The question is which pressure brings the density of Si3Ge4Sn2C (R3m) to 4.960 g/cm³, within 0.020 g/cm³. It is answered by PET-OMAD-S calculations carried out with UPET. Runs are available at 0, 2, 4 and 6 GPa and at no intermediate or further settings.

The first run, at 0 GPa, gives 4.815 g/cm³. Because pressure raises the density, a value that is too low indicates which side to search. The next setting was 4 GPa, and the result was 5.070 g/cm³. Drawing a straight line through the last two points puts the target near 2.3 GPa. The run at 2 GPa, the nearest available setting, gives 4.947 g/cm³. Since this is close enough to 4.960 g/cm³, the search is complete.

The following table gives every run described above, in the order performed.

```
pressure (GPa)	density (g/cm³)
0	4.815
4	5.070
2	4.947
```